The aim of this search is to identify, among 12 films with (100) faces, one whose ionisation energy equals 5.69 eV to within 0.10 eV. Each candidate was calculated individually with CP2K at the LDA level. The atomic positions and cell parameters used were those obtained from a previous PBEsol relaxation.

Earlier calculations provide the band gap for every candidate. These values are collected in the following table.

| candidate | crystal structure | film | band gap (eV) |
|---|---|---|---|
| TiGeO4(100) | Cmmm | 12.8 Å | 1.42 |
| InAlN2(100) | Pmn2_1 | 6.6 Å | 1.30 |
| Cs2S3(100) | Cmc2_1 | 15.1 Å | 1.25 |
| Sc2Al2InN5(100) | C2/m | 13.2 Å | 0.34 |
| Mg2SiSnN4(100) | I-4 | 4.7 Å | 0.77 |
| MgSiO3(100) | C2/m | 18.5 Å | 4.40 |
| ScGaO3(100) | C2/m | 6.3 Å | 3.56 |
| NaLaCd4P4(100) | P2/m | 14.0 Å | 0.80 |
| Zn5Se2S3(100) | C2 | 17.3 Å | 1.20 |
| Pb5Te2Se3(100) | C2/m | 12.7 Å | 0.85 |
| Al2Ga2InP5(100) | I-4m2 | 7.8 Å | 1.04 |
| SiGeN2O(100) | P2_1 | 9.6 Å | 2.90 |

For films with (100) faces, earlier calculations indicate that the ionisation energy is mostly higher where the band gap is larger. This relation informed the order in which candidates were examined.

1. Starting with Al2Ga2InP5(100), the calculated ionisation energy is 5.48 eV.
2. This is too low, so a crystal with a larger band gap was chosen next: Zn5Se2S3(100), with a band gap of 1.20 eV. It gives 5.70 eV.

Its value matches the target of 5.69 eV within the tolerance, so this is the crystal being looked for.